For SiGeSn2 (P-4m2), we vary the strain along [001] under uniaxial stress until the volume per atom matches 27.987 Å³ within 0.009 Å³. All runs use GFN1-xTB in tblite. The available settings are limited to 0, +1, +2 and +3 %.

The search begins at 0 %, which gives 27.932 Å³. We know that stretching a crystal usually gives it more volume. As the present value is too low, the search continues with +2 % and obtains 28.053 Å³. A linear estimate from the last two runs places the target near +0.9 %. We run the closest available setting, +1 %, and obtain 27.990 Å³. This lies within the tolerance of the target, and the search ends here.

All runs from the procedure above appear in the following table in the order we carried them out.

| strain (%) | volume per atom (Å³) |
|---|---|
| 0 | 27.932 |
| 2 | 28.053 |
| 1 | 27.990 |